## Selecting a crystal with a target maximum zone-centre phonon frequency without LO shift from crystals that contain lead

Among 12 crystals that contain lead, the aim was to find one with a maximum zone-centre phonon frequency without LO shift of 1629 cm⁻¹ within 30 cm⁻¹. The maximum zone-centre phonon frequency without LO shift was calculated for one candidate at a time with MACE-MPA-0 in MACE 0.3.16.

Earlier calculations had given the volume per atom of every candidate. These values are collected in the following table.

| candidate | volume per atom (Å³) |
|---|---|
| SrAl2PbO6 (P4/mmm) | 11.3 |
| WPb2 (P6_222) | 22.2 |
| Ca2HfPbO6 (P4/mmm) | 14.5 |
| FePb2H6 (Fm-3m) | 10.9 |
| Li2MgPb (Heusler) | 20.2 |
| HfNbPb2O6 (Fm-3m) | 14.1 |
| CaTa2PbO6 (I-42m) | 13.2 |
| SnPbSeS (R3m) | 27.6 |
| NbGaPb2O6 (P4/mmm) | 13.2 |
| HgPb4Te5 (C2/m) | 34.2 |
| Si2PbN4 (I-42d) | 12.2 |
| BaSn2PbO6 (Pmm2) | 14.5 |

For crystals that contain lead, previous results indicated that a larger volume per atom was mostly accompanied by a lower maximum zone-centre phonon frequency without LO shift. This trend was used to choose the next candidate.

For HfNbPb2O6, the first crystal calculated, the result was 692 cm⁻¹. The next candidate, FePb2H6, was chosen for its smaller volume per atom of 10.9 Å³, because the previous value was too low. It gave 1642 cm⁻¹. With this result, the crystal that was looked for had been found.